For Cu2ZnSnS4 (I-4), the question is what pressure gives a volume per atom of 19.54 Å³, within 0.04 Å³. Runs at different settings were calculated in the unnamed plane-wave code with r2SCAN. It should be kept in mind that runs are possible only at 0, 0.3, 0.7, 1.5, 3 and 7.5 GPa.

The value at 0 GPa, the first setting tried, is 19.83 Å³. At this stage the value is too high. Since pressure lowers the volume per atom, the search moved to 0.3 GPa, and the calculation there gave 19.75 Å³.

A straight line through the last two runs reaches the target at about 1.09 GPa. The nearest setting available is 0.7 GPa, which gives 19.65 Å³. Following a straight line through the last two points, the target should be reached at about 1.14 GPa. At 1.5 GPa, the closest setting available, the result is 19.46 Å³. In the end, no setting meets the tolerance. The target of 19.54 Å³ is bracketed by the neighbouring settings 0.7 GPa and 1.5 GPa, of which 1.5 GPa is closer, giving 19.46 Å³. If the result changes linearly between them, the target would be reached at about 1.16 GPa.